Using VASP at the HSE06 level, we search for the strain along [0001] under uniaxial stress that brings the band gap of BaTiO3 (R3m) to 3.94 eV within 0.02 eV. All structures had previously been relaxed at the PBE level. We considered exclusively the values -2, -1, 0, +1 and +2 %.

The first run, at 0 %, gives 4.01 eV.
This is too high, and one run does not indicate the direction, so a second run at -1 % follows. It gives 3.93 eV.
The result agrees with the target of 3.94 eV within the tolerance, and the search is complete.
By interpolation, a value of exactly 3.94 eV lies at about -0.88 %.